What strain along [110] under uniaxial stress gives Ba2TiSnO6 (P4/mmm) the mean nearest-neighbour distance we want?

We want the strain along [110] under uniaxial stress at which Ba2TiSnO6 (P4/mmm) has a mean nearest-neighbour distance of 2.1665 Å, to within 0.0010 Å, and we find it with PBEsol calculations in VASP. Results can be obtained for 0, +1.5, +3 and +4.5 % and nothing in between.

The search opens at +1.5 %, with a result of 2.1645 Å. Physics gives a clear hint here, since stretching a crystal usually moves its atoms apart. As the value so far is too low, the next step is +4.5 %, which yields 2.1753 Å. The target sits between what +1.5 % and +4.5 % gave, so the next run goes in between, at +3 %, and yields 2.1697 Å. No setting hits the target. The target of 2.1665 Å lies between the results for +1.5 % and +3 %, two neighbouring settings, yet neither comes within the tolerance. The closest is +1.5 %, at 2.1645 Å. A straight line between the two results would reach the target at about +2.1 %.